Calculations with PBE in VASP 6.6.1 are used to find the biaxial strain in the (100) plane at which AgAu3Pd4 (C2/m) has a volume per atom of 16.46 Å³, within 0.04 Å³. Only the settings -1.5, 0, +1.5 and +3 % are supported for runs.

The first run, at 0 %, gives 16.54 Å³. -1.5 % is chosen next because the value is too high and stretching a crystal usually gives it more volume. The calculation returns 16.36 Å³. Between -1.5 % and 0 % the result passes the target of 16.46 Å³, but both values stay outside the tolerance and no further setting is available. The best result is 16.54 Å³, at 0 %. A straight line through the two results reaches the target at about -0.7 %.